Here we look for the biaxial strain in the (001) plane at which the volume per atom of Ba2TiSnO6 (P4/mmm) equals 13.390 Å³, within 0.030 Å³, based on PBE calculations in VASP 6.6.1. Runs are available only at the following settings: -3, -2, -1 and 0 %.

Starting at 0 %, the calculation gives 13.893 Å³. So far the result is too high. It is known that stretching a crystal usually gives it more volume, which points the search toward -2 %. That run gives 13.543 Å³.

From a straight line through the two latest results, the target should be reached at roughly -2.9 %. At -3 %, the nearest setting available, the result is 13.377 Å³. This is close enough to 13.390 Å³, so no further runs are needed.